## Search among crystals that contain niobium for a given density

Sought: a crystal, out of 12 crystals that contain niobium, whose density is within 0.10 g/cm³ of 7.64 g/cm³. Method: PET-OMat-S. Program: UPET. One candidate per run.

Candidates and their known mean atomic mass:

| candidate | mean atomic mass (u) |
|---|---|
| ZrNbN2 (Imma) | 53.04 |
| Ta5NbB4 (P4/m) | 104.09 |
| Ti2TaNbAl4Ru8 (I4/mmm) | 80.38 |
| Ti2NbN3 (Pmmm) | 38.44 |
| Nb3V (Pmma) | 82.42 |
| ScNb2VO8 (C222) | 34.14 |
| Sc2TaNbN4 (P3m1) | 52.47 |
| Nb2WO8 (Cmmm) | 45.24 |
| HfNb3N4 (R-3m) | 64.15 |
| Nb2BP (P6_3/mmc) | 56.90 |
| Nb3Ag (Cu3Au type) | 96.65 |
| TiTaNbN3 (Imm2) | 60.62 |

For crystals that contain niobium, earlier results indicate that the density is mostly higher when the mean atomic mass is higher. This is used to select candidates.

The first candidate is Nb3V. Its density comes out as 7.95 g/cm³. The result is too high. Ti2TaNbAl4Ru8, with a lower mean atomic mass of 80.38 u, follows and gives 9.22 g/cm³. With Ti2TaNbAl4Ru8, the result moved away from the target instead of toward it. The mean atomic mass alone does not decide, and the search is continued. Since the result exceeds the target, the search turns to HfNb3N4, whose mean atomic mass is lower, at 64.15 u. Its result is 9.50 g/cm³. With HfNb3N4 the result moved away from the target. The dependence on mean atomic mass is only approximate, and further candidates are tried. Since the result exceeds the target, the search turns to Nb2WO8, whose mean atomic mass is lower, at 45.24 u. Its result is 6.05 g/cm³. Linear estimate from the last two points: target at a mean atomic mass of about 53.96 u. Closest remaining candidate: ZrNbN2, at 53.04 u. Result: 7.62 g/cm³. This crystal satisfies the tolerance for the target value 7.64 g/cm³, which ends the search after five runs.